This entry tracks a search for the biaxial strain in the (110) plane that brings the minimum direct gap of TiNiSi (half-Heusler) to 1.065 eV, within 0.020 eV, using PBE calculations in VASP. Calculations are available only at the following settings: -3.6, -2.4, -1.2 and 0 %.

Starting from 0 %, the first result is 1.276 eV.

The first run sat at one end of the available settings and its value came out too high. That leaves only the settings on one side, so the next run uses -2.4 %, which gives 1.068 eV. The run at -2.4 % gives 1.068 eV, which lies within tolerance of the target, so the search stops after two runs.